Matching a desired work function among films with (100) faces

The task is to pick out, among 15 films with (100) faces, one with a work function of 4.099 eV, within 0.040 eV. Each candidate is calculated in turn with RPBE in SIESTA 5.4.2. For every candidate, the mean nearest-neighbour distance is known from previous calculations, as the following table shows.

| candidate | crystal structure | film | mean nearest-neighbour distance (Å) |
|---|---|---|---|
| MnCrAl2Ge2(100) | – | 8 Å, Cr at the surface | 2.5001 |
| NiSi(100) | Pnma | 7.7 Å | 2.3123 |
| HfWO4(100) | Cmmm | 10.2 Å | 1.9877 |
| HfMnAl2Ge2(100) | – | 8 Å, Hf at the surface | 2.4937 |
| MnAlGe(100) | – | 8 Å, Mn at the surface | 2.5000 |
| AlCoNi3Si3(100) | – | 8 Å, Al at the surface | 2.3148 |
| CoNi3Si3Ge(100) | – | 8 Å, Ge at the surface | 2.3103 |
| CuAg2Sn(100) | Pmmn | 4.7 Å | 2.8670 |
| ZrNiGe2(100) | Pmn2_1 | 5.9 Å | 2.5784 |
| MnAl2FeGe2(100) | – | 8 Å, Fe at the surface | 2.4893 |
| WMoSi4(100) | C2/m | 7.8 Å | 2.5723 |
| CoNi3Si3Sn(100) | – | 8 Å, Sn at the surface | 2.3198 |
| CoNi3Si4(100) | – | 8 Å, Si at the surface | 2.3111 |
| VMnO4(100) | Cmmm | 12.6 Å | 1.8512 |
| Si2C(100) | Imm2 | 4.8 Å | 1.9558 |

Among films with (100) faces, the mean nearest-neighbour distance and the work function tend to move in opposite directions in earlier results, so a larger mean nearest-neighbour distance points to a smaller work function. This helps decide where to look.

For HfWO4(100), the first crystal tried, the result is 4.503 eV.

That is too high, so the next candidate should have a larger mean nearest-neighbour distance: CoNi3Si3Ge(100), with 2.3103 Å. It gives 4.637 eV.

Against expectation, CoNi3Si3Ge(100) takes the value away from the target. The mean nearest-neighbour distance alone cannot decide the matter, and the search goes on. Since the value is above the target, the search moves to a crystal with a larger mean nearest-neighbour distance, namely MnCrAl2Ge2(100) (2.5001 Å), which gives 4.135 eV.

With that, the target of 4.099 eV is met within the tolerance, and the search has found its crystal after three runs.